The aim is to find the pressure at which the mean nearest-neighbour distance of HfRuPb2O6 (P4/mmm) reaches 2.184 Å, within 0.002 Å. This is determined by calculations with MACE-MPA-0 in MACE. Runs can be performed at 0, 3, 6 and 9 GPa, and at no other setting.

A first calculation at 9 GPa gives 2.154 Å. It is known that pressure usually brings the atoms closer together. As the value was too low, the search moved to 6 GPa, and the result was 2.164 Å. Linear estimation from the last two runs places the target near 0.0 GPa. The closest available setting, 0 GPa, gives 2.185 Å. The result agrees with the target of 2.184 Å within the tolerance, so no further runs were made.

The following table summarizes every run described in the text, in the sequence in which it was performed.

| pressure (GPa) | mean nearest-neighbour distance (Å) |
|---|---|
| 9 | 2.154 |
| 6 | 2.164 |
| 0 | 2.185 |